The lattice parameter a of GaInHgSe4 (Aem2) was to be brought to 7.948 Å, within 0.005 Å, by choosing the pressure. Each run used LDA in SIESTA. Runs were possible only at 0, 0.5, 1 and 2 GPa.

The first run, at 0 GPa, gave 7.996 Å. The value so far was too high. Since pressure usually shortens the lattice parameters, the next run used 1 GPa, which gave 7.946 Å. The tolerance was met at this point, and the search for 7.948 Å was complete.